Adjusting the biaxial strain in the (11-20) plane to reach a set maximum zone-centre phonon frequency without LO shift in GaIn3AsN3 (P3m1)

To establish the biaxial strain in the (11-20) plane that gives GaIn3AsN3 (P3m1) a maximum zone-centre phonon frequency without LO shift of 544.0 cm⁻¹ (tolerance 1.0 cm⁻¹), a series of PBEsol calculations was performed with the unnamed plane-wave code. Runs are available at -1, 0, +1 and +2 % and at no other settings.

The search started at −1 %, where the value obtained was 551.1 cm⁻¹. An extreme setting was used for the first run, and its value exceeded the target. The remaining candidates therefore all lay to one side of it. Moving to 0 % gave 544.4 cm⁻¹. With this value inside the tolerance, the search was concluded.